### Finding the pressure that gives TaVO5 (P2_1/m) a chosen lattice parameter a

The aim is a lattice parameter a of 3.8397 Å for TaVO5 (P2_1/m), within 0.0070 Å, and the setting to vary is the pressure. Each run is a MACE-MPA-0 calculation in MACE 0.3.16. For this question I work with the settings 0, 5, 10 and 20 GPa only, because those are the ones at which a run can be done.

The first run, at 0 GPa, gives 3.9322 Å. Since the value is too high and pressure usually shortens the lattice parameters, I shift to 5 GPa. The result there is 3.8791 Å. A linear estimate based on the last two runs points to about 8.7 GPa. At 10 GPa, the nearest available setting, the result is 3.8433 Å. That is within the tolerance, so I stop here.

I collect every run from the steps above in the following table, in the order in which they were made.

```
pressure (GPa)   a (Å)
0               3.9322
5               3.8791
10              3.8433
```